Matching a set Sommerfeld coefficient among crystals that contain titanium

Goal: find which of 8 crystals that contain titanium has a Sommerfeld coefficient of 1.4 mJ/(K²·mol of atoms), within 0.2 mJ/(K²·mol of atoms). The Sommerfeld coefficient is calculated for one candidate at a time with PBEsol+DMFT in w2dynamics. The crystal structures had been relaxed with r2SCAN before these calculations. The DMFT results are for the paramagnetic state at 600 K. The candidates, with maximum instantaneous d-shell moment as known from earlier calculations:

| candidate | max. instantaneous moment of a d shell (μB) |
|---|---|
| NaTi2O4 (Imm2) | 1.3 |
| Ti2SiGe (P2_1/c) | 1.6 |
| TiAlCo2 (P4/mmm) | 1.6 |
| Hf2TiN (Cmmm) | 1.6 |
| TiAl3 (Pmmm) | 1.7 |
| TiNbCo4 (F-43m) | 1.8 |
| Ti2In (P6_3/mmc) | 1.7 |
| TiHg (P4/nmm) | 1.7 |

Guide for the choice: in earlier results for crystals that contain titanium, maximum instantaneous d-shell moment and Sommerfeld coefficient mostly rise together, a larger maximum instantaneous d-shell moment with a larger Sommerfeld coefficient.

The first candidate is TiNbCo4. Its Sommerfeld coefficient comes out as 6.2 mJ/(K²·mol of atoms). Since the value is too high, Ti2SiGe is tried next for its smaller maximum instantaneous d-shell moment of 1.6 μB. It gives 0.6 mJ/(K²·mol of atoms). Since the value is too low, TiAl3 is tried next for its larger maximum instantaneous d-shell moment of 1.7 μB. It gives 1.3 mJ/(K²·mol of atoms). This is the crystal sought, and the search ends.